# Picking out one of the chlorine-doped crystals that contain nitrogen by its substitution energy

This search asks which of 12 chlorine-doped crystals that contain nitrogen reaches a substitution energy of 2.10 eV, within 0.30 eV. We use r2SCAN in the unnamed code and calculate one candidate at a time.

Earlier calculations already give the distance to the site's neighbours of each candidate, as listed in the following table.

\begin{tabular}{lrrr}
\hline
candidate & crystal structure & defect & mean distance to neighbours (Å) \\
\hline
W2MoN3 & R32 & Cl-doped, cell of 24 atoms & 2.4357 \\
BN & wurtzite & Cl-doped, cell of 72 atoms & 1.8522 \\
WMoN2 & P6\_3/mmc & Cl-doped, cell of 32 atoms & 2.3596 \\
Hf3TiC2N2 & P4mm & Cl-doped, cell of 32 atoms & 2.5195 \\
Nb2CN & P-6m2 & Cl-doped, cell of 48 atoms & 2.3794 \\
TaNO & P2\_1/c & Cl-doped, cell of 24 atoms & 2.3616 \\
Zr2CN & P4/mmm & Cl-doped, cell of 32 atoms & 2.5423 \\
CuPN2 & I-42d & Cl-doped, cell of 32 atoms & 2.1701 \\
AlN & wurtzite & Cl-doped, cell of 72 atoms & 2.3881 \\
HfWN2 & P-6m2 & Cl-doped, cell of 36 atoms & 2.3702 \\
Nb5C2N3 & P-6m2 & Cl-doped, cell of 40 atoms & 2.3900 \\
MoN & P6\_3mc & Cl-doped, cell of 32 atoms & 2.4195 \\
\hline
\end{tabular}

Our choice was guided by earlier results for chlorine-doped crystals that contain nitrogen, which show that those with a larger distance to the site's neighbours mostly have a lower substitution energy. The first candidate is Cl-doped TaNO, and its substitution energy comes out as 5.53 eV. That is too high. The next candidate should have a larger distance to the site's neighbours, so we choose Cl-doped Hf3TiC2N2, with 2.5195 Å, and obtain 2.58 eV. The result is above the target. Following the rule of thumb, we turn to a larger distance to the site's neighbours and try Cl-doped Zr2CN (2.5423 Å), which gives 1.60 eV. In all, three runs were made. Read together with the rule behind the search, their results put the distance to the site's neighbours of the wanted crystal between 2.5195 Å and 2.5423 Å. No remaining candidate has a distance to the site's neighbours in that range, so the search ends without a result. The closest was Cl-doped Hf3TiC2N2, at 2.58 eV.